For Bi2I5Br (single layer), the aim is to find the share of I replaced by Cl at which the lattice parameter a becomes 7.2231 Å, within 0.0300 Å. This was done with PBEsol, using SIESTA. Keep in mind that we can run it at 0, 40, 60, 80 and 100 %, and at no other setting.

The first setting tried was 80 %, and it gave 7.1315 Å. That is too low, and from one run alone it isn't clear which way to go, so the second run was at 100 %. It gave 6.9548 Å. Since the last step took the result further from the target, the next run was at 60 %, in the opposite direction. It gave 7.2423 Å. That meets the target within the tolerance, so there was no need to go further. In all, the search used three runs. Interpolating between the runs, exactly 7.2231 Å would be reached at about 63.5 %.